This search varies the isotropic strain for Y3Si5 (P-62m) until its shortest interatomic distance comes within 0.005 Å of 2.414 Å. Each run uses PBEsol in the unnamed plane-wave code. Runs are possible only at -2.38, 0, +3.17 and +3.58 %.

The first try uses 0 % and yields 2.426 Å.

With the value too high, the search turns to −2.38 %, because stretching the lattice lengthens the bonds. The run gives 2.400 Å.

−2.38 % and 0 % sit next to each other in the list of settings. Their results enclose 2.414 Å, but each misses it by more than the tolerance. The search stops here with 0 % as the closest, at 2.426 Å. A straight line between the two points crosses the target near −1.10 %.